The mean nearest-neighbour distance of AgAuBr2 (P3m1) depends on the pressure. We look for the setting that gives 2.748 Å, within 0.002 Å. Each run uses PBE+D3(BJ) in VASP. Our data set gives results at 0, 0.5, 1, 1.5 and 2 GPa only.

We start at 0 GPa. The result is 2.755 Å. Physics points the way here: pressure usually brings the atoms closer together. With the value too high, we pick 1 GPa. The result is 2.741 Å. Fit a straight line to the last two points. It predicts the target at about 0.50 GPa. At 0.5 GPa, the nearest setting, we obtain 2.749 Å. The result is within the tolerance, so no further run is needed.